For HfSnO4 (R-3m), we search for the pressure that brings the band gap to 2.398 eV within 0.030 eV. Each run is an LDA calculation in SIESTA. Structural relaxation was done beforehand with PBEsol. Keep in mind that calculations can be run only at 0, 5, 10, 15 and 20 GPa, so the answer has to be one of these settings.

At 0 GPa, the first calculation gives 2.194 eV.

Because the first run already sat at the end of the range and came out too low, every remaining setting lies on one side of it. We therefore continued with 5 GPa and obtained 2.393 eV. This meets the target of 2.398 eV within the tolerance, so no further runs are needed.